## Matching a target ionisation energy within films with (110) faces

The target is an ionisation energy of 5.33 eV, within 0.10 eV, among 13 films with (110) faces. We evaluate the candidates singly with HSE06 in VASP 6.6.1. The structures come from a prior relaxation with r2SCAN.

From earlier calculations, the band gap of each candidate is known:

```
candidate	crystal structure	film	band gap (eV)
GaCuSe2(110)	I-42d	5.9 Å	1.6
SrCaPCl(110)	P4/mmm	9.1 Å	1.6
InAs(110)	zinc blende	8.6 Å	1.5
ZnSnAs2(110)	I-42d	6.2 Å	0.6
SnSe(110)	rock salt	12.6 Å	1.0
GaSb(110)	zinc blende	6.6 Å	0.7
TiSnS4(110)	Imma	10.0 Å	1.7
NaH(110)	rock salt	11.9 Å	3.7
In2SbAs(110)	I-42d	6.7 Å	0.8
YN(110)	rock salt	8.6 Å	0.7
LaVO4(110)	I4_1/amd	7.9 Å	4.4
Ca2AuBi(110)	Heusler	5.3 Å	0.5
AlAs(110)	–	14 Å, As at the surface	1.5
```

Earlier results for films with (110) faces show that those with a larger band gap mostly have a higher ionisation energy. This guides the choice of candidates.

1. LaVO4(110) comes first and gives 8.11 eV.
2. Since the value lies above the target, we choose a smaller band gap and calculate TiSnS4(110) (1.7 eV), which gives 6.83 eV.
3. The result exceeds the target. We therefore pick Ca2AuBi(110), whose band gap is smaller at 0.5 eV, and obtain 3.34 eV.
4. A linear estimate from the last two results suggests a band gap of about 1.2 eV. Among those left, SnSe(110) is nearest, at 1.0 eV. Its result is 4.74 eV.
5. Too low. The next candidate, InAs(110), has a larger band gap (1.5 eV) and yields 5.29 eV.

With this result the search finds its crystal and stops after five runs.